Here is the search for a lattice parameter a of 4.432 Å, within 0.060 Å, among 11 crystals with the cubic perovskite structure. Each candidate was calculated in turn with r2SCAN in VASP 6.6.1. The table gives the mean atomic mass, known beforehand, for each candidate.

| candidate | mean atomic mass (u) |
|---|---|
| LaLuO3 | 72 |
| NaSbO3 | 39 |
| LiWO3 | 48 |
| GaFeO3 | 35 |
| MgVO3 | 25 |
| CsInCl3 | 71 |
| SrSnSe3 | 89 |
| TiPbS3 | 70 |
| BaCeO3 | 65 |
| CaWO3 | 54 |
| LaMnO3 | 48 |

For crystals with the cubic perovskite structure, previous results suggest that the mean atomic mass and the lattice parameter a mostly rise together. Candidates with a higher mean atomic mass should therefore have a larger lattice parameter a, and I chose on that basis.

1. First up was LiWO3, with a result of 3.866 Å.
2. Too low, so I picked BaCeO3, whose mean atomic mass of 65 u is higher. Its result was 4.441 Å.

That puts it within the tolerance, so I stopped the search with this crystal.